# Determination of the strain along [110] under uniaxial stress that sets the uniaxial stress of SrCuSeF (P4/nmm)

To find the strain along [110] under uniaxial stress giving SrCuSeF (P4/nmm) a uniaxial stress of -0.67 GPa (tolerance 0.10 GPa), a series of r2SCAN calculations was run in the unnamed plane-wave code. Permitted settings for the runs: -2, -1, +1 and +2 %.

The search starts at +1 %, with a result of 0.62 GPa.

Given that the present value is too high and that more stretching needs more tensile stress, the appropriate next setting is -1 %. It gives -0.66 GPa. This is within the tolerance, and the search ends.